A search among films with (010) faces that contain sulfur for a given electron affinity

This page tracks a search through 8 films with (010) faces that contain sulfur for an electron affinity of 3.840 eV within 0.070 eV, with each candidate calculated separately in CP2K 2026.2 at the PBE level. We start from the mean nearest-neighbour distance of each candidate, which earlier calculations provide, as shown in the following table.

\begin{tabular}{lrrr}
\hline
candidate & crystal structure & film & mean nearest-neighbour distance (Å) \\
\hline
SnS(010) & Pnma & 8.1 Å & 2.58 \\
BaCaSn2S4(010) & – & 12 Å, Ca at the surface & 2.70 \\
Ge2TeS(010) & Cm & 4.0 Å & 2.53 \\
GeSnTeS(010) & Cm & 6.3 Å & 2.62 \\
BaSnS2(010) & – & 12 Å, Ba at the surface & 2.73 \\
BaSrSn2S4(010) & – & 12 Å, Sr at the surface & 2.72 \\
AlAgSeS(010) & Cc & 8.2 Å & 2.37 \\
BaSn2PbS4(010) & – & 12 Å, Pb at the surface & 2.69 \\
\hline
\end{tabular}

Since earlier results for films with (010) faces that contain sulfur show that those with a larger mean nearest-neighbour distance mostly have a smaller electron affinity, we let the mean nearest-neighbour distance guide which candidate comes next.

A first calculation for BaCaSn2S4(010) gives an electron affinity of 2.711 eV. Because the result is too low, we choose Ge2TeS(010) next, whose mean nearest-neighbour distance of 2.53 Å is smaller. Its value is 3.807 eV. That matches the target of 3.840 eV closely enough, and this crystal is the one the search was after.